A screen of crystals of three elements for a given minimum direct gap

Here we have 13 crystals of three elements. We want one whose minimum direct gap is 1.5 eV, give or take 0.1 eV. The runs use LDA in CP2K, one candidate at a time. Earlier calculations give the volume per atom of each candidate. The table below lists them.

| candidate | volume per atom (Å³) |
|---|---|
| GaBO3 (R-3c) | 8.452 |
| AlB2N3 (Fmm2) | 10.496 |
| Mo2SeS3 (Pm) | 17.514 |
| ScAlN2 (R3m) | 12.021 |
| LaScO3 (Pnma) | 12.801 |
| Zn4TeSe3 (P3m1) | 23.174 |
| Sc3AlN4 (P-6m2) | 12.098 |
| Cd5Se4S (R3m) | 26.887 |
| Sb4Te3Se3 (Pm) | 29.374 |
| B2PN (C2/m) | 11.904 |
| Mg2PCl (P-6m2) | 22.545 |
| Ge2SiN4 (I-42d) | 10.377 |
| Sn2SeS (Pmn2_1) | 24.384 |

For crystals of three elements, earlier results link volume per atom and minimum direct gap. Where the volume per atom is larger, the minimum direct gap is mostly smaller. This helps us pick candidates.

1. We begin with Ge2SiN4 and obtain 3.1 eV.
2. The result is too high. A crystal with a larger volume per atom should help. We choose Mo2SeS3, at 17.514 Å³, and get 1.5 eV.

This is the crystal we want. It took two runs to find it.